From a set of 12 crystals of space group P-3m1, a crystal with an effective hole mass of 0.466 mₑ, within 0.030 mₑ, is to be found. For this, PBEsol calculations in GPAW are carried out on one candidate after another.

Values of the band gap from earlier calculations are available for all candidates and are collected below.

| candidate | band gap (eV) |
|---|---|
| CaCu2S2 | 1.149 |
| Ce2HfO6 | 1.715 |
| CaCu2Se2 | 0.662 |
| Rb4TiPtH12 | 0.832 |
| CaMg2Se3 | 2.260 |
| CaCu2Te2 | 0.920 |
| ScAgSe2 | 0.390 |
| Y2O3 | 4.150 |
| Ca2MgTe3 | 1.507 |
| CsAu3O2 | 1.677 |
| Sc2O3 | 3.439 |
| CaZn2P2 | 0.729 |

Among crystals of space group P-3m1, earlier results indicate that a larger band gap mostly goes with a larger effective hole mass. The search uses this as a guide.

Beginning with Ca2MgTe3, the calculation yields an effective hole mass of 0.331 mₑ. As the value is too low, a candidate with a larger band gap is selected, namely Ce2HfO6, with 1.715 eV. Its result is 1.842 mₑ. Since the value exceeds the target, the next candidate should have a smaller band gap. The calculation for CsAu3O2, whose band gap is 1.677 eV, gives 0.476 mₑ. After three runs, CsAu3O2 is found to meet the target, with 0.476 mₑ.